Matching a wanted volume per atom among crystals of space group C2/m that contain selenium

My aim was a crystal with a volume per atom of 27.71 Å³, within 0.20 Å³, chosen from 10 crystals of space group C2/m that contain selenium. I calculated each candidate's volume per atom in turn with PBEsol in VASP. Here is the mean atomic mass of each candidate, known in advance:

```
candidate,mean atomic mass (u)
Hg3SnTe2Se2,141.7
PtSn3Se4S4,82.9
HfPtSn2Se8,103.6
MnBiSe2I,109.8
Pb2SeS,131.4
LiPSe2,49.0
Cd3Pb9Te6Se4S2,139.5
Cd2Sn2Te3Se,115.5
BiSbTe2Se2,124.0
LaLuSe3,110.2
```

Earlier results offer a useful hint for crystals of space group C2/m that contain selenium. Those with a higher mean atomic mass mostly also have a larger volume per atom, so I chose with that in mind. I began with BiSbTe2Se2 and got 32.10 Å³. The value is too high, so the next candidate has a lower mean atomic mass: HfPtSn2Se8, at 103.6 u, giving 25.15 Å³. Fitting a straight line to the last two results suggests a mean atomic mass of about 111.1 u. The nearest remaining candidate, LaLuSe3 with 110.2 u, gives 27.15 Å³. Falling short of the target, I turned to a crystal with a higher mean atomic mass, Cd2Sn2Te3Se at 115.5 u. It gives 27.75 Å³. With this, the search is over: this crystal is the one I was after.